# Screening nitrogen-doped crystals for a chosen substitution energy

I searched 13 nitrogen-doped crystals for one with a substitution energy of 3.9 eV, allowing 0.1 eV either way. The substitution energy of each candidate came from a separate SevenNet-0 calculation in SevenNet. From earlier calculations, the change in volume per atom of each candidate is already known:

| candidate | crystal structure | defect | change in volume (%) |
|---|---|---|---|
| ScTaO4 | I-4m2 | N-doped, cell of 30 atoms | 0.40 |
| Mg3ZnO4 | R-3m | N-doped, cell of 32 atoms | 0.19 |
| AlHO2 | Pa-3 | N-doped, cell of 32 atoms | 0.54 |
| SnSO | P2_13 | N-doped, cell of 48 atoms | -0.20 |
| IrRuO4 | Cmmm | N-doped, −1.5% biaxial strain in the (100) plane, cell of 24 atoms | 0.23 |
| ZrP2O7 | Pa-3 | N-doped, cell of 40 atoms | 0.31 |
| SiO2 | P3_221 | N-doped, cell of 27 atoms | 0.78 |
| Ag2O | Pn-3m | N-doped, cell of 24 atoms | -0.61 |
| ZnO | rock salt | N-doped, cell of 32 atoms | -0.28 |
| LiO | P6_3/mmc | N-doped, cell of 32 atoms | 0.35 |
| Sc2O3 | C2/m | N-doped, cell of 30 atoms | 0.43 |
| ZnSiO3 | C2/m | N-doped, cell of 30 atoms | 1.65 |
| SrTiO3 | I4/mcm | N-doped, cell of 40 atoms | 0.63 |

Earlier results for nitrogen-doped crystals show that those with a larger change in volume per atom mostly have a higher substitution energy. That gives a sensible way to choose which candidate to try. The search begins with N-doped Sc2O3. Its substitution energy is 5.1 eV. That is too high, so the next candidate should have a smaller change in volume per atom: N-doped ZnO, with a change in volume per atom of -0.28 %. It gives 3.9 eV. This crystal is the answer, since its result is within the tolerance of the target.